Among 14 palladium-doped crystals, we look for one with a substitution energy of 0.27 eV, within 0.06 eV. Each candidate is calculated in turn with PET-OMat-S in UPET.

For each candidate, the distance to the site's neighbours is already known from previous calculations:

| candidate | crystal structure | defect | mean distance to neighbours (Å) |
|---|---|---|---|
| Cu6PtAs | Fm-3m | Pd-doped, cell of 32 atoms | 2.6394 |
| Si3N4 | P31c | Pd-doped, cell of 28 atoms | 1.9981 |
| TiAg | P4/nmm | Pd-doped, cell of 32 atoms | 2.9219 |
| Ni3Si | Cu3Au type | Pd-doped, cell of 32 atoms | 2.5394 |
| MgAu | CsCl type | Pd-doped, cell of 32 atoms | 2.8314 |
| BaPtSi3 | I4mm | Pd-doped, cell of 25 atoms | 2.5240 |
| Fe2CoNi3B6 | Amm2 | Pd-doped, cell of 24 atoms | 2.2282 |
| CoSi2 | R-3m | Pd-doped, −1% biaxial strain in the (111) plane, cell of 24 atoms | 2.4501 |
| Al3CuPt | P3m1 | Pd-doped, +2% biaxial strain in the (0001) plane, cell of 45 atoms | 2.6867 |
| Zr2Rh | I4/mcm | Pd-doped, cell of 24 atoms | 2.8406 |
| AlNiCuRu | F-43m | Pd-doped, cell of 32 atoms | 2.6260 |
| Ni | fcc | Pd-doped, cell of 27 atoms | 2.5303 |
| Ni4As3Se5 | R3 | Pd-doped, cell of 24 atoms | 2.5480 |
| Cu3Au | Cu3Au type | Pd-doped, cell of 32 atoms | 2.6397 |

Within palladium-doped crystals, earlier results link a larger distance to the site's neighbours to a lower substitution energy in most cases. This points the search to the next candidate. The first candidate is Pd-doped Cu6PtAs, with a substitution energy of 0.20 eV. The result is below the target. We turn to Pd-doped AlNiCuRu, whose distance to the site's neighbours is smaller at 2.6260 Å, and obtain 0.10 eV. Against the rule of thumb, Pd-doped AlNiCuRu lies further from the target. Other factors than the distance to the site's neighbours play a part, and we go on. To raise the result, we choose Pd-doped Ni4As3Se5, whose distance to the site's neighbours of 2.5480 Å is smaller. The calculation gives -0.12 eV. The result for Pd-doped Ni4As3Se5 moved away from the target, against the rule of thumb. So the distance to the site's neighbours is not all that counts, and the search continues. Since the value falls short of the target, Pd-doped Ni follows, with a smaller distance to the site's neighbours of 2.5303 Å. It yields 0.24 eV. That settles the search: this crystal is the one wanted.